# Finding the share of Ga replaced by Ni at which Ga2O3 (C2/m) reaches a chosen lattice parameter a

Suppose we need Ga2O3 (C2/m) with a lattice parameter a of 12.117 Å, within 0.004 Å. Which share of Ga replaced by Ni achieves this? Calculations with r2SCAN in the unnamed plane-wave code will tell. Calculations are available only at the following settings: 0, 8.33, 12.5 and 25 %.

At 8.33 %, the first result is 12.127 Å.

So far the value is above the target. A second point at 12.5 % gives 12.105 Å. Since 8.33 % and 12.5 % are neighbours and their results straddle 12.117 Å without either falling within the tolerance, no available setting fits. The best we can do is 8.33 %, at 12.127 Å. Drawing a straight line between the two results, the target is reached at about 10.2 %.